Using HSEsol in VASP, we determine at which thickness of a hydrogen-capped film with (111) faces the band gap of Si (diamond) comes to 1.72 eV, within 0.02 eV. All structures were first relaxed with PBE. Only then were the listed properties calculated, with a different method. Calculations are available only at the following settings: 9.5, 12.6, 15.8 and 18.9 Å.

The first run, at 18.9 Å, gives 1.42 eV.

Run one used an extreme setting and fell short of the target. With only one direction left to try, 15.8 Å came next and gave 1.48 eV.

The last step went the right way but not far enough, so the next run goes further, to 9.5 Å. It gives 1.73 eV.

This is within the tolerance, so the search ends here.